### The density of states near the Fermi level across crystals of space group Pmm2 that contain nitrogen and the search for a target value

The task is to find, among 11 crystals of space group Pmm2 that contain nitrogen, a crystal whose density of states near the Fermi level is 0.39 states/eV per atom within 0.02 states/eV per atom. The calculations use LDA in Quantum ESPRESSO 7.5. They are done one candidate at a time. The volume per atom of every candidate is known from earlier calculations. Here they are.

```
candidate,volume per atom (Å³)
Al2Ga2PN3,12.54
WMoN2,9.83
ZrWN2,10.72
Zr2HfTiN4,10.91
RuWN2,10.14
In4As3N,23.63
Al2B2PN3,9.30
VWN2,9.08
TiMoN2,9.41
CrMoN2,8.74
Al2In2PN3,14.46
```

For crystals of space group Pmm2 that contain nitrogen, volume per atom and density of states near the Fermi level tend to move in opposite directions. A larger volume per atom mostly means a lower density of states near the Fermi level. This trend steers the search.

1. The search begins with Al2B2PN3, which gives 0.17 states/eV per atom.
2. Below the target, so we move to a smaller volume per atom. CrMoN2 (8.74 Å³) yields 0.59 states/eV per atom.
3. Too high. The next choice is VWN2, whose volume per atom is larger, at 9.08 Å³. Its result is 0.44 states/eV per atom.

The search ends here without a match. From the results so far and the rule that guided the search, the wanted crystal should have a volume per atom between 9.08 Å³ and 9.30 Å³. None of the untried candidates has a volume per atom in that range. The closest result was that of VWN2, at 0.44 states/eV per atom.